At what biaxial strain in the (10-10) plane does the density of SrAuBi (P6_3/mmc) reach 8.94 g/cm³, within 0.01 g/cm³? Calculations with PBE in VASP answer this. Runs are available only at -1, -0.5, 0, +0.5 and +1 %.

The search starts at −1 %. The result there is 9.00 g/cm³. So far the result is too high. Since stretching a crystal usually lowers its density, the search moves to 0 %. The value there is 8.88 g/cm³.

The last two points, joined by a straight line, meet the target at about −0.50 %. The closest setting on offer is −0.5 %. There the value is 8.94 g/cm³. The result meets the target within the tolerance. No further runs are needed.